We search among 9 crystals of space group Cm for one with a maximum zone-centre phonon frequency without LO shift of 375.0 cm⁻¹. A difference of 10.0 cm⁻¹ is allowed. Each candidate is calculated in turn with PBEsol in the unnamed plane-wave code. Below is the bulk modulus of each candidate, as found in earlier calculations.

```
candidate    bulk modulus (GPa)
Al5BP6                    94.68
Ga3Sn                     52.78
YSc2AlN4                 183.63
Ga4SbAs2P                 64.80
TaNbSb2                  144.19
In7AsP6                   65.12
Al3Ga5As4P4               77.83
Al4SbAs2P                 69.30
In4SbAs2P                 53.78
```

Earlier results hold a useful hint for crystals of space group Cm. Those with a higher bulk modulus tend to have a higher maximum zone-centre phonon frequency without LO shift. So the bulk modulus guides the search.

We start with In7AsP6. The result is 328.9 cm⁻¹.

This is too low. So we pick a crystal with a higher bulk modulus: Al3Ga5As4P4, with 77.83 GPa. It gives 422.5 cm⁻¹.

The straight line through the last two results reaches the target at a bulk modulus of about 71.38 GPa, and Al4SbAs2P (69.30 GPa) is closest among those left. It gives 409.7 cm⁻¹.

No crystal was found. The wanted bulk modulus lies between 65.12 GPa and 69.30 GPa, judging by the results and the rule that guided the search. The untried candidates all fall outside this range. The closest was Al4SbAs2P, with 409.7 cm⁻¹.